The goal is to find the biaxial strain in the (0001) plane that gives Mg3Zn2O5 (R-3m) a mean nearest-neighbour distance of 2.0834 Å, within 0.0030 Å. Calculations with rigid-ion Morse in LAMMPS are used for this. Runs are possible only at the following settings: -4.5, -3, -1.5 and 0 %.

I started at −3 %. This gives 2.0750 Å. So far the result is too low. Since stretching a crystal usually moves its atoms apart, the next setting should be −1.5 %. The run with −1.5 % gives 2.0891 Å. The target of 2.0834 Å cannot be met with the available settings. It lies between the results of the neighbours −3 % and −1.5 %. Both results are outside the tolerance. The nearest is −1.5 %, at 2.0891 Å. The target would be reached at about −2.1 % on a straight line between them.